## A search over biaxial strain in the (0001) plane for a chosen Fermi velocity of MoP (WC type)

The aim was to find the biaxial strain in the (0001) plane at which the Fermi velocity of MoP (WC type) reached 6.2 ×10⁵ m/s, within 0.1 ×10⁵ m/s. This was done with PBEsol calculations in GPAW. Runs could be performed only at -3, -2, -1 and 0 %.

The first value obtained, at -3 %, was 6.8 ×10⁵ m/s. At the outermost setting the value was too high. This left the settings on one side only, and of these -2 % was taken next. It gave 6.7 ×10⁵ m/s.

That step moved towards the target without reaching it, and a run further on, at 0 %, gave 6.2 ×10⁵ m/s. That value was close enough to 6.2 ×10⁵ m/s, and no further runs were made. In total the search took three runs.

All runs described above are listed below in the order in which they were carried out.

```
strain (%)	mean Fermi velocity (×10⁵ m/s)
-3	6.8
-2	6.7
0	6.2
```